We look for the biaxial strain in the (010) plane that brings the density of states near the Fermi level of ZrCo5RuGe6 (Cmm2) to 0.81 states/eV per atom within 0.01 states/eV per atom, using PBEsol in GPAW 26.7.0. Runs are possible at -3, -1.5, 0, +1.5 and +3 %, and at no other setting.

The search begins at 0 %, which gives 0.76 states/eV per atom. The value is too low. A single run cannot show the direction, so a second run at −1.5 % follows and gives 0.72 states/eV per atom.

The last two runs, joined by a straight line, reach the target near +1.9 %. The run at +1.5 %, the nearest setting, returns 0.81 states/eV per atom. That is close enough to the target 0.81 states/eV per atom, and the search ends. It takes three runs in total.

Below, the runs appear in the order in which we perform them.

```
strain (%)	DOS within 0.4 eV of the Fermi level (states/eV per atom)
0	0.76
-1.5	0.72
1.5	0.81
```